The aim was a density of 5.17 g/cm³ for ZnBeTeSe (R3m), within 0.01 g/cm³, by varying the strain along [0001] under uniaxial stress. Calculations used PBEsol in GPAW. Only 0, +1, +2 and +3 % are available as settings for the runs.

Starting at 0 %, we obtain 5.26 g/cm³. It is known that stretching a crystal usually lowers its density. The result so far was too high, so the next setting was +1 %. This gave 5.23 g/cm³. A straight line through the last two runs reaches the target at about +3.0 %. The nearest available setting is +3 %, which gives 5.17 g/cm³. The target was 5.17 g/cm³, and this result is within the tolerance. The search ended after three runs.